Setting the in-plane stress of ZrTi2WC4 (R-3m) by varying the biaxial strain in the (0001) plane

For ZrTi2WC4 (R-3m), the biaxial strain in the (0001) plane giving an in-plane stress of 6.8 GPa (within 1.0 GPa) is determined by a series of MACE-MPA-0 runs in MACE 0.3.16. No settings other than -3, -1.5, +1.5 and +3 % were considered in the runs.

The first calculation, at −1.5 %, results in −7.6 GPa. So far the value is too low. +1.5 % is tried next, since more stretching needs more tensile stress. It gives 6.8 GPa. The target is thus met within the tolerance after two runs.